Finding the biaxial strain in the (0001) plane that gives AlN (wurtzite) a chosen lattice thermal conductivity at 300 K

We want the biaxial strain in the (0001) plane that brings the lattice thermal conductivity at 300 K of AlN (wurtzite) to 359 W/(m K), to within 3 W/(m K). Calculations with PBEsol in VASP are used to find it. The available settings are -2.25, -1.5, -0.75 and 0 %. Calculations at any other setting cannot be requested.

At 0 %, the first calculation gives 305 W/(m K). The first run used the setting at one end of the available range, and its result was too low. That leaves only the settings on one side, so the workflow moves on to −0.75 %, which gives 325 W/(m K).

Drawing a straight line through the last two results, we expect the target near −2.02 %. We run the closest available setting, −2.25 %, and get 360 W/(m K). With that, the target is reached within the tolerance and the workflow stops.